Crystals that contain gallium: screening for a target band gap

This entry records a search among 11 crystals that contain gallium for one with a band gap of 3.90 eV, to within 0.10 eV. Candidates are calculated one after another using PBE in Quantum ESPRESSO 7.5. All calculations start from geometries relaxed with LDA.

As a guide, the mean atomic mass of each candidate is tabulated below.

| candidate | structure | mean atomic mass (u) |
|---|---|---|
| GaBi | R-3m | 139.35 |
| Ga4Sb3N | Amm2 | 82.27 |
| Al5GaN6 | P31m | 24.06 |
| Ga2AsP | P3m1 | 61.34 |
| Al2Ga2P3N | Amm2 | 37.54 |
| ZrGa6Fe6 | Immm | 64.97 |
| Al2Ga2PN3 | Pmm2 | 33.30 |
| ScAlGaN3 | P3m1 | 30.61 |
| AlGaInN3 | P2_1 | 42.26 |
| ScGa2N3 | P3m1 | 37.74 |
| Al2GaInO6 | Cm | 33.45 |

Earlier results for crystals that contain gallium show that those with a higher mean atomic mass mostly have a smaller band gap. This trend guides the choice of candidates here.

For Al2GaInO6, the first candidate, the calculation gave 2.81 eV. Too low. Following the rule of thumb, Al5GaN6 was chosen next for its lower mean atomic mass of 24.06 u, and it gave 3.93 eV. This identifies the crystal in question, and no further candidates were examined.